## Selecting among crystals that contain barium by volume per atom

The search covers 10 crystals that contain barium, looking for a volume per atom of 13.9 Å³ with a tolerance of 0.7 Å³. Each candidate is calculated separately with MACE-MPA-0 in MACE 0.3.16.

The mean atomic mass of each candidate is already known and listed below.

| candidate | structure | mean atomic mass (u) |
|---|---|---|
| Ba2MgI2Cl4 | I4/mmm | 77.17 |
| BaSrZrTiO6 | I-4 | 46.00 |
| BaScGa8 | C2/m | 74.01 |
| BaCu2O2 | I4_1/amd | 59.28 |
| Ba2LaSbO6 | R-3 | 63.13 |
| Ba6GeSnO2 | Fm-3m | 104.73 |
| BaAl2SnO6 | P4/mmm | 40.60 |
| BaZrAl4Si2Ge2 | P2/m | 53.79 |
| BaSrIn2As2 | Pm | 100.74 |
| Ba3SrCu4O8 | Cm | 55.11 |

The choice is guided by earlier results for crystals that contain barium: in these, a higher mean atomic mass mostly comes with a larger volume per atom.

Calculation starts with Ba3SrCu4O8, whose volume per atom comes out at 16.5 Å³. With the result above the target, the search moves to a lower mean atomic mass and takes BaZrAl4Si2Ge2 (53.79 u), which gives 21.4 Å³. The result for BaZrAl4Si2Ge2 moved away from the target, against the rule of thumb, so the mean atomic mass is not all that matters. The search continues. Since the result exceeds the target, the next choice is BaAl2SnO6, whose mean atomic mass of 40.60 u is lower. It yields 11.3 Å³. Joining the last two points by a straight line gives about 44.00 u as the mean atomic mass for the target. Among those left, BaSrZrTiO6 at 46.00 u is nearest, with a result of 13.8 Å³. The search therefore ends here, with this crystal as the one sought.